This search looks for the biaxial strain in the (110) plane that brings the Fermi velocity of TiRu (CsCl type) to 7.205 ×10⁵ m/s, within 0.020 ×10⁵ m/s, using LDA in VASP 6.6.1. These calculations use structures previously relaxed with PBEsol. Possible settings: 0, +1, +2 and +3 % only.

A first calculation at 0 % yields 7.308 ×10⁵ m/s. Result too high at the extreme setting used first. Only one side is left to try, starting with +1 %: 7.195 ×10⁵ m/s.

This is within the tolerance, so the search ends. By interpolation between the runs, the setting for exactly 7.205 ×10⁵ m/s is about +0.91 %.